This memo sets out a search for the strain along [110] under uniaxial stress giving V5SiB2 (I4/mcm) a volume per atom of 11.041 Å³ within 0.010 Å³, using PET-OMAD-S calculations in UPET. The settings that can be calculated are -2, -1, 0, +1 and +2 %. Values in between cannot be run.

At 0 % the result is 10.917 Å³. The value so far is too low. Since stretching a crystal usually gives it more volume, the next setting is +1 %, on the side this indicates. It gives 10.978 Å³. The last two runs, joined by a straight line, point to about +2.0 %. The run at +2 %, the nearest available, gives 11.040 Å³. That is close enough to the target, and the search stops at this point.